## A survey of crystals of three elements in search of a wanted volume per atom

The task is to pick, from 9 crystals of three elements, a crystal with a volume per atom of 13.59 Å³ within 0.50 Å³. We calculate the volume per atom with PBEsol in the unnamed code, one candidate at a time. The following table gives the known mean atomic mass for every candidate.

| candidate | mean atomic mass (u) |
|---|---|
| Ga2InC2 (I4/mmm) | 55.66 |
| GaAlN2 (P3m1) | 31.18 |
| YGa3N4 (Cm) | 44.26 |
| Zn2CdSb2 (P-3m1) | 97.34 |
| SrCd3O4 (Pm-3m) | 61.11 |
| Al10WMo (P321) | 45.80 |
| GaInO3 (R-3c) | 46.51 |
| NbSbSe4 (Cmmm) | 88.43 |
| Li7SbO6 (R3) | 19.02 |

In earlier results for crystals of three elements, the mean atomic mass and the volume per atom mostly rise together, those with a higher mean atomic mass having a larger volume per atom. We follow this trend in choosing.

1. A first calculation for Zn2CdSb2 yields a volume per atom of 23.33 Å³.
2. Being above the target, this points to a lower mean atomic mass, so we try SrCd3O4 at 61.11 u. It yields 13.83 Å³.

This crystal is the one we were looking for, found after two runs.